## Share of S replaced by Se as a means of setting the volume per atom of PtTeS (P-3m1)

The aim is to find the share of S replaced by Se that brings the volume per atom of PtTeS (P-3m1) to 21.62 Å³ with a tolerance of 0.08 Å³. Calculations are carried out at the r2SCAN+D3(BJ) level in the unnamed plane-wave code. The search is restricted to the discrete settings 0, 16.7, 50, 83.3 and 100 %.

A first run is performed at 100 % and gives 22.49 Å³. The starting setting lay at the end of the available range and produced a value that was too high. Only settings on one side are thus admissible, and 50 %, tested next, gives 21.67 Å³. The target is reproduced within the tolerance, and the search terminates at this point.